The band gap of 14 films that contain chlorine is computed candidate by candidate at the PBE level in Quantum ESPRESSO until a value of 1.4 eV within 0.2 eV is obtained.

Earlier calculations provide the mean nearest-neighbour distance of every candidate, and these values are collected below.

```
candidate        crystal structure    film  mean nearest-neighbour distance (Å)
Y2ClF(11-20)                   R3m   3.7 Å                                2.420
CuCl(10-10)               wurtzite  10.0 Å                                2.278
BaCl2(110)                fluorite  12.9 Å                                3.131
Na2MnCl4(010)                 Pbam   6.0 Å                                2.561
Na5Br4Cl(100)               I4/mmm   4.2 Å                                2.781
GaAgSbCl(11-20)                R3m   4.4 Å                                2.464
Y2Cl3(010)                    C2/m   7.7 Å                                2.676
ZrBrCl(100)                 P4/nmm   9.3 Å                                2.596
Cs3K2Cl5(110)               P4/mmm   8.6 Å                                3.385
Cu2ICl(010)                 Pmc2_1   7.0 Å                                2.376
CaCdAsCl(11-20)              P-6m2   7.0 Å                                2.646
LiAg3Cl4(100)                 C2/m  12.8 Å                                2.534
CsTlICl(110)                  P4mm   7.0 Å                                3.149
CsKSnCl6(110)                F-43m  11.2 Å                                2.700
```

Candidates are selected on the basis that, for films that contain chlorine, earlier results mostly link a larger mean nearest-neighbour distance with a larger band gap.

A value of 2.6 eV is obtained for CsKSnCl6(110), the first candidate. The value exceeds the target, so a candidate with a smaller mean nearest-neighbour distance is chosen. For GaAgSbCl(11-20) (2.464 Å), 2.1 eV is obtained. A smaller mean nearest-neighbour distance is sought next because the value is too high, and CuCl(10-10), with a mean nearest-neighbour distance of 2.278 Å, gives 1.3 eV. This crystal is therefore the one sought, and the search was ended after three runs.